Target: a minimum optical phonon frequency of 56.1 cm⁻¹, within 4.0 cm⁻¹, among 12 crystals of space group P-43m. Each candidate is calculated separately with PBEsol in Quantum ESPRESSO. For each candidate, the bulk modulus from earlier calculations is as follows.

```
candidate  bulk modulus (GPa)
GaAl3As4                71.76
InB3Sb4                 79.34
InB3P4                 124.86
InB3N4                 277.55
NbCu3S4                 46.72
NbCu3Te4                36.58
NbCu3Se4                41.73
Na3LiCl4                19.03
Zn3CdO4                135.74
CaZn3O4                125.80
Hg4TeSe3                49.03
Cs4SeS4                 14.18
```

The selection uses a trend seen in earlier results for crystals of space group P-43m: a higher bulk modulus mostly comes with a higher minimum optical phonon frequency. The first candidate is InB3P4. Its minimum optical phonon frequency comes out as 127.7 cm⁻¹. This is too high, so a crystal with a lower bulk modulus is next: NbCu3S4, with a bulk modulus of 46.72 GPa. It gives 90.4 cm⁻¹. Since the result exceeds the target, the search turns to Na3LiCl4, whose bulk modulus is lower, at 19.03 GPa. Its result is 56.8 cm⁻¹. With a deviation from 56.1 cm⁻¹ inside the tolerance, this crystal is the one sought.